## The minimum direct gap of Ge7SnSe8 (Cm) as a function of biaxial strain in the (001) plane

We seek the biaxial strain in the (001) plane that brings the minimum direct gap of Ge7SnSe8 (Cm) to 1.92 eV. The tolerance is 0.02 eV. Calculations use GLLB-SC in GPAW 26.7.0. Structural relaxation was done separately, with r2SCAN+rVV10. Calculations are available only at 0, +0.8, +1.6 and +2.4 %.

The search begins at 0 %, with a result of 1.49 eV. The search began at an end of the available settings. That result falls short of the target. The next candidate is +0.8 %, on the only side left. It yields 1.68 eV. A straight line through the last two points meets the target near +1.81 %. We take +1.6 %, the nearest setting, which gives 1.83 eV. A straight line through the last two runs reaches the target at about +2.08 %. The nearest available setting is +2.4 %. It gives 1.92 eV. The target is reached within the tolerance. In total, four runs were made.